## Biaxial strain in the (010) plane and the density of ReMo3S8 (Pmm2)

We search for the biaxial strain in the (010) plane that brings the density of ReMo3S8 (Pmm2) to 6.04 g/cm³ within 0.02 g/cm³, using PBE+D3(BJ) in GPAW 26.7.0. The setup permits calculations at -4.5, -3, -1.5 and 0 % and at no other settings.

We start at −3 % and obtain 6.19 g/cm³. The current result is too high, and stretching a crystal usually lowers its density. The search therefore tries 0 % next and obtains 5.91 g/cm³. A straight line through the last two runs reaches the target at about −1.4 %. The nearest available setting is −1.5 %, which gives 6.05 g/cm³. The result lies within the tolerance, which ends the search after three runs.